Adjustment of biaxial strain in the (0001) plane to obtain a given density in VInP2Br2 (P-6m2)

At which biaxial strain in the (0001) plane does the density of VInP2Br2 (P-6m2) come to 4.70 g/cm³, within a tolerance of 0.01 g/cm³? This is established through calculations with PBE+D3(BJ) using GPAW 26.7.0. Only the settings -1, -0.5, 0, +0.5 and +1 % are accessible to calculation.

The search begins at −1 %, where the result is 4.78 g/cm³. The result so far is too high. The relation that stretching a crystal usually lowers its density determines the side on which the search continues, and the calculation at 0 % yields 4.70 g/cm³. The target is thereby reached within the tolerance, and the search closes after two runs.